The ionisation energy of 15 films that contain sulfur is calculated one by one with PBEsol in VASP 6.6.1 until one comes to 5.47 eV within 0.08 eV. Earlier calculations provide the band gap for all candidates, as shown here.

| candidate | crystal structure | film | band gap (eV) |
|---|---|---|---|
| LiScS2(11-20) | P-6m2 | 13.0 Å | 1.36 |
| CdSO4(100) | Pmn2_1 | 13.0 Å | 2.95 |
| Hf2SN2(11-20) | P6_3/mmc | 3.6 Å | 1.05 |
| Zn3BeSeS3(11-20) | P3m1 | 7.5 Å | 2.71 |
| Lu2S3(0001) | R-3c | 12.0 Å | 2.14 |
| GaInSeS(100) | Pmn2_1 | 3.9 Å | 1.09 |
| Mg3ZnS4(11-20) | R-3m | 3.6 Å | 3.15 |
| Zn7Al7Sb2P5S7(11-20) | – | 13 Å, Sb at the surface | 1.46 |
| GaInS3(010) | Cc | 6.7 Å | 1.65 |
| LiAlS2(11-20) | R3m | 9.4 Å | 2.02 |
| Zn3HgS4(010) | Cm | 5.8 Å | 2.14 |
| Th5Si5S4O16(110) | – | 13 Å, S at the surface | 2.11 |
| RbLiS(100) | P4/nmm | 10.9 Å | 2.28 |
| Zn4SeS3(010) | Cm | 3.8 Å | 3.05 |
| Cd2SeS(11-20) | R3m | 4.2 Å | 2.00 |

Among films that contain sulfur, a larger band gap has mostly gone with a higher ionisation energy in earlier results. The choice of the next candidate relies on this, within films that contain sulfur only.

First candidate: CdSO4(100), giving 7.67 eV. The next candidate, GaInSeS(100), has a smaller band gap of 1.09 eV and gives 5.60 eV. This is too high, so a crystal with a smaller band gap is next: Hf2SN2(11-20), with 1.05 eV. It gives 5.50 eV. This crystal is the one that was looked for. No further candidates are checked.